### Finding the strain along [100] under uniaxial stress that gives BaRh2As2 (I4/mmm) the wanted density

For BaRh2As2 (I4/mmm), I'm looking for the strain along [100] under uniaxial stress that gives a density of 7.595 g/cm³ ± 0.004 g/cm³, using r2SCAN in VASP. The settings we could run are -1, 0, +1 and +2 %. Nothing in between was computed.

First run at 0 %: 7.648 g/cm³.
The value so far is too high. Since stretching a crystal usually lowers its density, the next run goes to +2 %, which gives 7.593 g/cm³.
Close enough to the target of 7.595 g/cm³. Done after two runs.
An interpolation between runs puts exactly 7.595 g/cm³ at about +1.93 %.